Finding the biaxial strain in the (110) plane that gives BeO (zinc blende) the wanted mean nearest-neighbour distance

Calculations with VASP at the r2SCAN level are employed to determine the biaxial strain in the (110) plane at which the mean nearest-neighbour distance of BeO (zinc blende) equals 1.6320 Å within 0.0010 Å. Only the settings -1, 0, +1 and +2 % are accessible to the calculations, which restricts the comparison to these points.

At 0 %, the initial calculation yields 1.6460 Å. The result so far was too high, and since stretching a crystal usually moves its atoms apart, the next run used -1 %, which gave 1.6319 Å. This value is within the tolerance of the target, so no further runs were needed, and the search was complete after two runs. Exactly 1.6320 Å would, by interpolation between the runs, be attained near -0.99 %.